## Tuning the volume per atom of HoAuSn (half-Heusler) by biaxial strain in the (001) plane

The question addressed is which biaxial strain in the (001) plane gives HoAuSn (half-Heusler) a volume per atom of 25.86 Å³ to within 0.06 Å³. The answer comes from a series of MACE-MPA-0 calculations in MACE. No runs can be made between the listed settings, which are 0, +1, +2 and +3 %.

At 0 %, the starting point, the result is 25.17 Å³. The value obtained so far is too low. Because stretching a crystal usually gives it more volume, the search moves to +2 %, which gives 25.72 Å³. The direction of the last step was right but its size was too small, so +3 % is tried next and gives 26.02 Å³. No available setting meets the tolerance. The target of 25.86 Å³ lies between the results of the neighbouring settings +2 % and +3 %, but both miss it by too much. Of the two, +2 % comes closest with 25.72 Å³, and linear interpolation places the target at roughly +2.5 %.